Matching a wanted ionisation energy among films with (100) faces

There are 17 films with (100) faces to choose from. We want one with an ionisation energy of 5.89 eV, give or take 0.10 eV. Each candidate is calculated in turn with PBE in GPAW.

Past calculations have worked out the band gap for each of these crystals. The table below collects them.

| candidate | crystal structure | film | band gap (eV) |
|---|---|---|---|
| Li3PSe4(100) | I-42m | 8.9 Å | 1.2 |
| SiO2(100) | I4_1/amd | 3.5 Å | 4.9 |
| MgSiN2(100) | Pna2_1 | 13.3 Å | 2.2 |
| AlGa2As3(100) | I-4m2 | 6.1 Å | 0.4 |
| MgTaNbO6(100) | P4_2nm | 4.8 Å | 3.1 |
| Cs2Se3(100) | Cmc2_1 | 16.2 Å | 0.9 |
| KLaTi2O6(100) | I-42m | 11.1 Å | 2.4 |
| Sc5AlN6(100) | C2/m | 6.7 Å | 0.5 |
| Zn4CdSe4S(100) | Imm2 | 8.2 Å | 1.8 |
| Pb4TeS3(100) | C2/m | 7.1 Å | 0.4 |
| AlB2N3(100) | Imm2 | 6.8 Å | 2.2 |
| SiGeN2O(100) | P2_1 | 14.5 Å | 2.8 |
| Tl2CdSnTe4(100) | I-42m | 8.7 Å | 1.1 |
| Mg3Zn2Sn3O8(100) | – | 8 Å, Sn at the surface | 1.2 |
| SnPb4Te4Se(100) | Imm2 | 9.1 Å | 0.7 |
| TeSe(100) | C2 | 11.0 Å | 0.7 |
| ZrHfTi2O8(100) | I-4m2 | 6.8 Å | 3.2 |

Among films with (100) faces, a larger band gap mostly goes with a higher ionisation energy, according to earlier results. The search uses this to pick the next candidate.

1. For TeSe(100), the first candidate, the ionisation energy is 5.40 eV.
2. Too low. Li3PSe4(100) has a larger band gap, namely 1.2 eV, so it comes next. It gives 5.40 eV.
3. To bring the value up, we need a larger band gap. Zn4CdSe4S(100) has 1.8 eV and gives 5.81 eV.

The result is within the tolerance of the target value. This crystal is the answer.